Which of the crystals of two elements has the wanted longitudinal speed of sound?

Which of 9 crystals of two elements has a longitudinal speed of sound of 4.752 km/s, within 0.080 km/s? To answer this, we calculate the longitudinal speed of sound with PET-OMAD-S in UPET 0.3.1, one candidate at a time. The table below lists the volume per atom of each candidate, taken from earlier calculations.

```
candidate   structure  volume per atom (Å³)
W6C5             C2/m                 10.74
LaAu        CsCl type                 25.90
LiGa3      Cu3Au type                 15.86
TiMo4            Fmmm                 15.35
W6Mo             C2/m                 15.66
SiGe9              Cm                 22.45
NiRh3           P-6m2                 12.81
GaAs         wurtzite                 22.71
ZnPt           P4/mmm                 13.94
```

For crystals of two elements, a larger volume per atom has mostly gone together with a lower longitudinal speed of sound in earlier results. We use this to decide which candidate to try.

1. For the first candidate, W6C5, the longitudinal speed of sound is 6.155 km/s.
2. This is above the target. A larger volume per atom should help. LiGa3 has a volume per atom of 15.86 Å³, and its result is 3.924 km/s.
3. Joining the last two results with a straight line points to a volume per atom near 13.96 Å³. The closest remaining candidate is ZnPt, at 13.94 Å³, which yields 4.221 km/s.
4. As the value falls short of the target, a crystal with a smaller volume per atom is chosen next. This is NiRh3, at 12.81 Å³, and the result is 5.975 km/s.

After four runs, it is worth taking stock. The rule behind the search, together with the values computed so far, places the wanted volume per atom between 12.81 Å³ and 13.94 Å³. None of the candidates left to try has a value in that interval, so the search stops at this point. Of the crystals computed, ZnPt came closest, at 4.221 km/s.